Which of 11 crystals that contain oxygen gives a volume per atom of 26.5 Å³? We accept results within 0.3 Å³. Calculations use PBE+U in VASP 6.6.1, one candidate at a time.

For all candidates, the mean atomic mass is known in advance:

```
candidate             mean atomic mass (u)
K3CrCuO4 (Cmcm)                       33.0
MnAlCu2O5 (P6_3/mmc)                  32.1
Ba4Ga2Ni2O9 (Fmmm)                    55.9
NaMnAsO4 (Pnma)                       31.0
Gd3WBO9 (P6_3)                        57.9
V4Co2O9F3 (C2)                        29.0
VRu2O6 (C2/c)                         38.8
Cs4Rb2Mn2O5 (C2/m)                    68.6
LiVPd2O4 (P4/nmm)                     41.8
BaLi2V2O7 (Cmcm)                      30.4
SrFe2P2O8 (R-3)                       29.9
```

We pick candidates using earlier results for crystals that contain oxygen. In that group, mean atomic masses and volumes per atom mostly rise together. Candidate 1 is BaLi2V2O7. It gives 11.0 Å³. Below target. The next choice is Cs4Rb2Mn2O5, with a higher mean atomic mass of 68.6 u. Its result is 26.4 Å³. This crystal matches the target within the tolerance. The search is done.